## A crystal with the wanted band gap among crystals of three elements

Among 15 crystals of three elements, I'm looking for one whose band gap comes to 1.0 eV, within 0.2 eV. Method: HSE06 in VASP 6.6.1, one candidate per run. These runs start from structures that PBE had already relaxed.

Known mean atomic mass for all candidates:

| candidate | mean atomic mass (u) |
|---|---|
| VGaC2 (P6_3mc) | 36 |
| BaYAs (I4/mmm) | 100 |
| GeC2O6 (C2) | 21 |
| Si2P2O (Cmc2_1) | 27 |
| LaSc3O6 (R3) | 37 |
| Mg4CdO5 (R-3m) | 29 |
| Na3SbO4 (P2/c) | 32 |
| B4Sb3P (Amm2) | 55 |
| Si3Ge4Sn (Cm) | 62 |
| CuSbSe2 (Pnma) | 86 |
| Hg5TeSe4 (I-4m2) | 145 |
| Si2CO6 (C2) | 18 |
| KZnF3 (cubic perovskite) | 32 |
| ZrPtSi (half-Heusler) | 105 |
| Cd5Te3Se2 (I-4m2) | 110 |

Guide for the choice: in earlier results for crystals of three elements, those with a higher mean atomic mass mostly have a smaller band gap. Starting with Si3Ge4Sn, the calculated band gap is 0.6 eV. That's too low, so next is a crystal with a lower mean atomic mass: B4Sb3P, at 55 u. It gives 1.1 eV. That matches the target of 1.0 eV, and the search is done after two runs.